Screening of crystals that contain barium by formation energy

Among 14 crystals that contain barium, one with a formation energy of -2.37 eV/atom, within 0.09 eV/atom, was sought. Each candidate was calculated in turn with PBEsol in VASP.

For each candidate the mean nearest-neighbour distance was known from earlier calculations, as listed in the following table.

```
candidate    structure  mean nearest-neighbour distance (Å)
BaSn2S3           Cmcm                               2.7813
BaCaZrHfO6        Pmmm                               2.2267
BaHCl         P6_3/mmc                               2.7670
Ba2AuSbSe4        Pmmm                               2.9606
BaTi3O6         P4/mmm                               2.0654
Ba2Mg4BiAs3         Cm                               2.8377
BaMg2P2          P-3m1                               2.7454
Ba3ZrPb2O9      P4/mmm                               2.2847
BaNb2PbO6        Fm-3m                               2.1951
Ba3PdO4         I4/mmm                               2.2824
BaMgIn3          I-4m2                               3.0389
Ba2VGaO6         Fm-3m                               2.0953
BaMgCdTeO6       F-43m                               2.1149
BaPb2As2O8          P1                               1.8857
```

The candidates were ordered using earlier results for crystals that contain barium: in those, a larger mean nearest-neighbour distance mostly meant a higher formation energy. For BaTi3O6, the first candidate, the formation energy came out as -2.77 eV/atom. The value was below the target. A larger mean nearest-neighbour distance was needed, and BaCaZrHfO6, at 2.2267 Å, gave -3.36 eV/atom. With BaCaZrHfO6, the result moved away from the target despite its mean nearest-neighbour distance. The rule of thumb did not hold here, and the search went on. Since the value fell short of the target, BaHCl, with its larger mean nearest-neighbour distance of 2.7670 Å, was taken next, giving -1.61 eV/atom. The result was too high. Next came Ba3ZrPb2O9, with a smaller mean nearest-neighbour distance of 2.2847 Å, which gave -2.34 eV/atom. That result was within the tolerance, and the search among the crystals ended with this one.